For 9 films that contain strontium, the task is to find one whose surface energy equals 0.744 J/m² within 0.020 J/m², by calculating the surface energy of single candidates in UPET with PET-OMAD-S.

The following values of mean nearest-neighbour distance were taken from earlier calculations on the candidates.

\begin{tabular}{lrrr}
\hline
candidate & crystal structure & film & mean nearest-neighbour distance (Å) \\
\hline
Rb5Sr2Bi3(100) & I4/mmm & 11.7 Å & 3.55 \\
SrPtAs(11-20) & P6\_3/mmc & 4.2 Å & 2.61 \\
SrPd2As2(100) & P4/nmm & 8.8 Å & 2.62 \\
BaSrPI(11-20) & R3m & 4.6 Å & 2.96 \\
BaSrAlGa3(11-20) & P3m1 & 4.4 Å & 2.75 \\
SrN2(110) & I4/mmm & 13.6 Å & 1.66 \\
SrCaZn4P4(010) & C2/m & 6.0 Å & 2.48 \\
SrScSi2Sn2(010) & Amm2 & 6.4 Å & 2.82 \\
SrMg(110) & CsCl type & 17.8 Å & 3.49 \\
\hline
\end{tabular}

For films that contain strontium, earlier results indicate that the surface energy is mostly lower where the mean nearest-neighbour distance is larger. The candidates are chosen on this basis.

A first calculation for Rb5Sr2Bi3(100) gave a surface energy of 0.265 J/m². As the last result is too low, SrCaZn4P4(010), with a smaller mean nearest-neighbour distance (2.48 Å), was calculated next and gave 0.824 J/m². A straight line through the last two results put the target at a mean nearest-neighbour distance of about 2.63 Å. Of the remaining candidates, SrPd2As2(100) came nearest (2.62 Å) and gave 0.747 J/m². This crystal reproduces 0.744 J/m² within the tolerance and is therefore the one that was looked for.